### Selecting from films with (111) faces by electron affinity

Among 16 films with (111) faces, one with an electron affinity of 4.107 eV, within 0.200 eV, is sought. Candidates are calculated one at a time with PBE in GPAW.

The table lists the band gap for each candidate, taken from earlier calculations.

```
candidate,crystal structure,film,band gap (eV)
Cs2SnI6(111),Fm-3m,7.0 Å,0.7
Rb2SnBr6(111),Fm-3m,6.4 Å,1.7
Cu2O(111),Pn-3m,12.5 Å,0.4
Cs2PbCl6(111),Fm-3m,18.8 Å,1.5
BaF2(111),fluorite,3.6 Å,5.6
Sr3Cl2F4(111),–,"10 Å, Cl at the surface",5.4
Sr3H4Cl2(111),–,"10 Å, Cl at the surface",2.1
SrF2(111),fluorite,10.1 Å,6.3
Ca2HF3(111),–,"13 Å, H at the surface",4.6
Rb2TiCl6(111),Fm-3m,11.8 Å,2.2
Ge(111),diamond,"13.3 Å, H-capped",0.3
BaCl2(111),fluorite,17.1 Å,5.3
Li2Te(111),antifluorite,11.3 Å,2.9
C(111),diamond,"14.4 Å, H-capped",2.7
Sr3H2F4(111),–,"10 Å, H at the surface",4.4
Rb2Se(111),antifluorite,13.8 Å,1.7
```

The choice rests on earlier results for films with (111) faces, in which a larger band gap mostly comes with a smaller electron affinity. Rb2Se(111) comes first. Its electron affinity is 1.311 eV. That lies below the target. Choosing a smaller band gap leads to Ge(111), at 0.3 eV, which gives 4.208 eV. This crystal is the one that was looked for, so the search ends here.